This search looked for the biaxial strain in the (0001) plane that brought the mean nearest-neighbour distance of W2C (CdI2 type) to 2.1283 Å, within 0.0010 Å, using MACE-MPA-0 calculations in MACE 0.3.16. The calculations could be set up only at the following settings: -1.6, -0.8, 0, +0.8 and +1.6 %.

At -0.8 %, the first result was 2.1240 Å. The value so far was too low. Since stretching a crystal usually moves its atoms apart, the next run used 0 %, which gave 2.1287 Å. The result matched the target of 2.1283 Å within the tolerance, and no further runs were made. By interpolation between the runs, the value would be exactly 2.1283 Å at about -0.068 %.